**Selecting from crystals of space group R-3m by transverse speed of sound**

This workflow searches 13 crystals of space group R-3m for one whose transverse speed of sound equals 2.18 km/s to within 0.10 km/s, calculating candidates one after another with HSE06 in the unnamed plane-wave code. For each candidate, the volume per atom is known from previous calculations. The values are as follows.

```
candidate	volume per atom (Å³)
TaPd	16.335
MgSn3C4N8	14.864
KInSe2	27.389
PdIrO2	12.422
Ca2AuBrO2	19.997
LuSiO	16.352
InCuO2	13.713
Sc4GaN5	10.899
Ta2Al3Co	14.481
AlGaCu2O4	10.471
ScAuO2	13.822
Al4GaN5	8.415
GaIn4N5	11.845
```

Earlier results for crystals of space group R-3m indicate that a larger volume per atom mostly goes with a lower transverse speed of sound, and the workflow uses this to choose among the candidates.

Starting the search, InCuO2 is calculated first and gives 2.54 km/s. This is too high, so the next candidate should have a larger volume per atom. The choice is Ta2Al3Co, whose volume per atom is 14.481 Å³, and it gives 3.42 km/s. Here the rule of thumb fails: Ta2Al3Co moves the result away from the target, showing that the volume per atom alone does not determine it. The workflow continues with another candidate. Since the result lies above the target, a crystal with a larger volume per atom is taken next: Ca2AuBrO2, at 19.997 Å³, which gives 2.12 km/s. This crystal is therefore the one the search was looking for, and the search ends after three runs.